# Tuning the volume per atom of Cu (hcp) by biaxial strain in the (0001) plane

I sought the biaxial strain in the (0001) plane at which the volume per atom of Cu (hcp) comes to 11.121 Å³ with a tolerance of 0.020 Å³, running PBEsol calculations in VASP at several settings. Calculations are available only at the following settings: -1.6, -0.8, 0, +0.8 and +1.6 %.

At 0 %, the starting point, the result is 11.366 Å³.

The search has so far produced a value that is too high. As stretching a crystal usually gives it more volume, the setting to try next is -1.6 %. Its result is 11.131 Å³. With this result inside the tolerance, no further runs are needed. The search took two runs.